The target is a Poisson's ratio of 0.358 for FeNi3 (Cu3Au type), with a tolerance of 0.003. The setting varied is share of Ni replaced by Co. Each run is an EAM calculation in LAMMPS. Only 0, 33.3, 66.7 and 100 % can be used as settings.

The first run, at 33.3 %, gives 0.325. Too low. A single run cannot show the direction, so 0 % is tried next. It gives 0.308.

A linear estimate from the last two runs puts the target near 98 %. The run is made at 100 %, the closest available setting. The result is 0.359. This lies close enough to the target of 0.358. The search stops after three runs.